The density of Mg2Zn3O5 (Cm) as a function of biaxial strain in the (001) plane

This section determines the biaxial strain in the (001) plane at which Mg2Zn3O5 (Cm) attains a density of 4.553 g/cm³, within 0.007 g/cm³, using PBEsol calculations carried out in VASP. Calculations are available at -2.4, -1.2, 0, +1.2 and +2.4 % and at no other settings.

Starting at +1.2 % gives a value of 4.516 g/cm³.
It is known that stretching a crystal usually lowers its density. Given a value that is too low, the search turns to −1.2 %, where the result is 4.590 g/cm³.
A straight line through the last two runs reaches the target at about 0.0 %. The nearest available setting is 0 %, which gives 4.550 g/cm³.
With this result inside the tolerance, the search stops here, having taken three runs.